Out of 9 single layers, one with an effective electron mass of 0.24 mₑ is sought, within 0.02 mₑ. Each candidate is calculated in turn with SCAN in VASP. The table below gives the band gap of every candidate, taken from earlier calculations.

```
candidate      band gap (eV)
Sb2Te3                   0.8
BN                       5.2
GaN                      2.6
BiSbTe2S                 0.9
AlGaIn2Te2Se2            1.5
BiSbTe2Se                0.8
Bi2Sb2Te4SeS             0.8
AlGaTl2Te2Se2            1.0
AlN                      3.4
```

Earlier results for single layers show that those with a larger band gap mostly have a larger effective electron mass. This guides the choice of the next candidate.

The search starts with BN, which gives 0.93 mₑ. The result is above the target. A crystal with a smaller band gap is next, AlGaIn2Te2Se2 at 1.5 eV, and it gives 0.20 mₑ. Since the value is too low, GaN is chosen next for its larger band gap, 2.6 eV. It gives 0.24 mₑ. The result meets the target value 0.24 mₑ. This crystal is the one sought, found after three runs.